Finding a wanted effective hole mass within crystals of four elements

Which of 8 crystals of four elements has an effective hole mass of 0.847 mₑ, within 0.010 mₑ? To answer this, PBEsol+U calculations in Quantum ESPRESSO 7.5 were run for one candidate at a time. All structures were taken from prior relaxations with PBE. Values of band gap for all candidates were available from earlier calculations and are tabulated below.

| candidate | structure | band gap (eV) |
|---|---|---|
| ZrTiPb2O6 | Imm2 | 2.67 |
| Ba2SrTi3O9 | P4mm | 2.04 |
| TiSnPb2O6 | Imm2 | 2.43 |
| HfTiPb2O6 | Imm2 | 2.67 |
| HfTiPb2O6 | P4mm | 2.43 |
| ZrHfPb2O6 | P4mm | 2.16 |
| Ti2GePbO6 | I4mm | 2.07 |
| MgZn2CdO4 | Pm | 0.81 |

For crystals of four elements, earlier results indicated that the effective hole mass was mostly smaller when the band gap was larger. Candidates were picked on that basis.

Candidate 1, ZrTiPb2O6, gave an effective hole mass of 0.543 mₑ.

Since the value fell short of the target, Ba2SrTi3O9 was chosen for its smaller band gap of 2.04 eV. Its result was 1.245 mₑ.

Since the value exceeded the target, TiSnPb2O6 was chosen for its larger band gap of 2.43 eV. Its result was 0.697 mₑ.

The result lay below the target. The next candidate, Ti2GePbO6, had a smaller band gap (2.07 eV) and gave 0.844 mₑ.

This was the crystal sought, and the search for 0.847 mₑ ended after four runs.